### Setting the biaxial strain in the (100) plane for a given strain normal to the plane of PtSnS4 (C2/m)

This page records a search for the biaxial strain in the (100) plane that gives PtSnS4 (C2/m) a strain normal to the plane of 1.412 %, within 0.400 %. All runs were made with LDA in SIESTA 5.4.2. Runs can be performed at the following settings only: -2, -1, +1 and +2 %.

At +1 %, a value of -1.739 % is found in the first run. It is known that a crystal that is stretched in a plane usually gets thinner across it. With the current value too low, the search was therefore moved to -2 %, which gave 3.168 %. The last two runs are joined by a straight line, which meets the target at about -0.9 %. The nearest setting, -1 %, gives 1.625 %. The target of 1.412 % is reached within the tolerance. No further settings were tried.

All runs described above are listed in the table below, in the order in which they were carried out.

```
strain (%)  normal strain (%)
1                      -1.739
-2                      3.168
-1                      1.625
```